## Locating a crystal with a given formation energy among crystals of space group I-42m

Which of 9 crystals of space group I-42m has a formation energy of -1.6782 eV/atom, to within 0.1000 eV/atom? We calculate the formation energy with WC in SIESTA 5.4.2, one candidate at a time. The table below gives the known mean atomic mass of each candidate.

| candidate | mean atomic mass (u) |
|---|---|
| RbScRu2O6 | 42.9 |
| Cu2HgGeTe4 | 113.8 |
| NaAg2SbS4 | 61.1 |
| Cu2HgSiTe4 | 108.3 |
| SrZr2PbO6 | 57.3 |
| Hf2TiSnO8 | 54.3 |
| KScRu2O6 | 38.2 |
| ZrHf2TiO8 | 52.0 |
| MnCu2SnS4 | 53.6 |

For crystals of space group I-42m, previous results suggest that the formation energy is mostly higher where the mean atomic mass is higher. The choice is guided by this.

1. We calculate NaAg2SbS4 first and obtain -0.3260 eV/atom.
2. That is too high, so next we take a crystal with a lower mean atomic mass: RbScRu2O6, whose mean atomic mass is 42.9 u. It gives -1.6901 eV/atom.

So this crystal is the answer, matching -1.6782 eV/atom closely enough.